### A search over the biaxial strain in the (010) plane for a chosen band gap of HfSi2GeO8 (Pm)

For HfSi2GeO8 (Pm), the goal is a band gap of 2.611 eV within 0.020 eV, and LAK calculations in VASP 6.6.1 are used to find the biaxial strain in the (010) plane that achieves it. The calculations start from structures that had already been relaxed with PBEsol. Because the runs could be performed only at -1.5, 0, +1.5 and +3 %, the search for the wanted value is restricted to these settings.

Starting at 0 %, the calculation returns 2.807 eV. The result lies above the target, and with only one run the direction is unknown, so a second run follows at +3 %, giving 2.604 eV. The result falls within the tolerance, which ends the search after two runs.